## Finding the share of Al replaced by Zn that gives AlGa (Aem2) a chosen volume per atom

This search looks for the share of Al replaced by Zn that gives AlGa (Aem2) a volume per atom of 19.4 Å³ ± 0.1 Å³. The runs are made with PET-MAD-S 1.6 in UPET. The available settings are limited to 0, 25, 75 and 100 %.

The search starts at 25 %. The result is 18.9 Å³. The result lies below the target. The direction is not yet known from a single run. A second run at 75 % gives 17.7 Å³. Joined by a straight line, the last two runs reach the target at about 4 %. So the next run is at 0 %, the nearest setting available. It gives 19.4 Å³. This matches the target of 19.4 Å³ within the tolerance. The search stops here.